We ask at which pressure the Fermi velocity of K (bcc) reaches 7.0 ×10⁵ m/s, within 0.1 ×10⁵ m/s, and answer this with PBE calculations in Elk 10.4.9. The geometries were taken from an earlier relaxation with PBEsol. Calculations are available only at the following settings: 0, 2, 4 and 6 GPa.

At 0 GPa, the initial run returns 8.5 ×10⁵ m/s.

A value that is too high at the very end of the range leaves only one direction open. The search accordingly moves to 4 GPa, where the result is 7.6 ×10⁵ m/s.

The last two runs, joined by a straight line, point to roughly 6.7 GPa. At 6 GPa, the closest setting available, the value is 7.0 ×10⁵ m/s.

That result is close enough to the target, so no further runs are needed. In total the search took three runs.